**Search over pressure for a chosen lattice parameter a of Co2Ni6Si3Ge (P3m1)**

This search looks for the pressure at which the lattice parameter a of Co2Ni6Si3Ge (P3m1) equals 3.84 Å within 0.01 Å. Each run is a PBEsol calculation in VASP. In this workflow I am limited to the settings 0, 5, 10 and 15 GPa.

Starting at 0 GPa, I get 3.89 Å. So far the result has been too high. Pressure usually shortens the lattice parameters, which is why I chose 10 GPa for the next run. The result was 3.84 Å. At 10 GPa, the result is 3.84 Å, which meets the target. The search took two runs.